The aim is to find the biaxial strain in the (001) plane at which the band gap of LaSF (P4/nmm) equals 3.294 eV to within 0.020 eV. Calculations were performed with PBE0@PBE in GPAW 26.7.0. The structures used in these calculations had previously been relaxed with PBEsol. The computed settings are restricted to -1.5, 0, +1.5 and +3 %.

A first run was made at +3 %. It gives 3.447 eV. A value that is too high at the very end of the range leaves only the settings on one side to be tried, and the search accordingly moved to +1.5 %, where the result was 3.304 eV. This is within the tolerance, and the search ends after two runs.